### Identification of a crystal with a prescribed density among crystals that contain ruthenium

Calculations with PBEsol in GPAW 26.7.0 are used to find, among 12 crystals that contain ruthenium, a crystal whose density equals 8.62 g/cm³ to within 0.30 g/cm³. Only one candidate is calculated at a time. Known values of the mean atomic mass are collected for every candidate in the table below.

| candidate | mean atomic mass (u) |
|---|---|
| RhRu5 (C2/m) | 101.4 |
| CoRu3 (Pmm2) | 90.5 |
| PtRu (C2/m) | 148.1 |
| NiCu2Ru (P4/mmm) | 71.7 |
| CuAgRhRu (F-43m) | 93.8 |
| Al5RuW2 (P4/mmm) | 75.5 |
| CoRu2W (P4/mmm) | 111.2 |
| Cr3Ru3P2 (Pm) | 65.1 |
| Lu2Co5RuB4 (Cmmm) | 65.7 |
| RuW (Fd-3m) | 142.5 |
| Ni2RuGe (Heusler) | 72.8 |
| TaCoRhRu (Pmmm) | 111.0 |

For crystals that contain ruthenium, a higher mean atomic mass has been found in earlier results to go mostly with a higher density, and the selection was guided accordingly.

A first calculation is performed for CuAgRhRu and yields a density of 11.19 g/cm³. As the value exceeds the target, a candidate with a lower mean atomic mass is chosen, namely Lu2Co5RuB4 (65.7 u), which yields 10.15 g/cm³. A crystal with a lower mean atomic mass is required because the result lies above the target. Cr3Ru3P2, with a mean atomic mass of 65.1 u, is calculated next and gives 8.70 g/cm³. This is within the tolerance of the target, 8.62 g/cm³, and this crystal is therefore identified as the one sought. The search ended after three runs.